The aim is to find which of 13 crystals of three elements has an effective electron mass of 0.33 mₑ, within 0.02 mₑ. The effective electron mass is calculated for one candidate at a time with r2SCAN+D3(BJ) in VASP.

The table below lists the minimum direct gap of each candidate as obtained in earlier calculations.

| candidate | structure | minimum direct gap (eV) |
|---|---|---|
| Ga2SeS | Cm | 2.14 |
| AlB6N7 | Fmm2 | 4.24 |
| W2TeS3 | C2/m | 1.48 |
| Ga2SeS | P6_3mc | 1.79 |
| CsPbF3 | cubic perovskite | 3.13 |
| CuC2N3 | Cmcm | 2.43 |
| AlIn7Se8 | Cm | 1.04 |
| AgNO2 | Imm2 | 1.73 |
| BiSbSe3 | C2/m | 0.74 |
| Sb4Se3S3 | P2_1/m | 1.19 |
| AlAuS2 | I-42d | 1.33 |
| Ga7InSe8 | P3m1 | 1.26 |
| CdPbTe2 | R3m | 0.98 |

Among crystals of three elements, earlier calculations indicate that those with a larger minimum direct gap generally also have a larger effective electron mass, and the selection was made on this basis.

For the first candidate, CuC2N3, the effective electron mass comes out as 0.37 mₑ. To lower the result, a candidate with a smaller minimum direct gap is selected: Ga2SeS (Cm) (2.14 eV), giving 0.32 mₑ. Its value lies within the tolerance, and it is thus the crystal sought.